**Locating the biaxial strain in the (001) plane at which Cr3Ge (Pm-3n) attains a given mean nearest-neighbour distance**

For Cr3Ge (Pm-3n), the question is which biaxial strain in the (001) plane brings the mean nearest-neighbour distance to 2.3271 Å, within 0.0020 Å. This is answered by calculations with PBE in GPAW 26.7.0. Runs are limited to -2, -1, 0, +1 and +2 %, and no intermediate settings are available.

We begin at 0 %, which gives 2.3601 Å. Physically, stretching a crystal usually moves its atoms apart. As the value so far is too high, the next run was made with -2 %, which yields 2.3270 Å. The deviation from the target is now within the tolerance. In all, two runs were made. From an interpolation between the runs, exactly 2.3271 Å would lie near -1.99 %.